We next determine the biaxial strain in the (010) plane that gives Ni2Ge (Pnma) a density of 8.698 g/cm³, within 0.010 g/cm³, through a series of PBE calculations in VASP. Runs are available at -1.5, -0.75, 0, +0.75 and +1.5 % and at no other settings.

A first run at +1.5 % returns 8.641 g/cm³. The value so far is too low. Since stretching a crystal usually lowers its density, the next run moved to +0.75 %, which gave 8.701 g/cm³. The result falls within the tolerance, so this setting is the one we keep. An interpolation between the runs places a value of exactly 8.698 g/cm³ at roughly +0.788 %.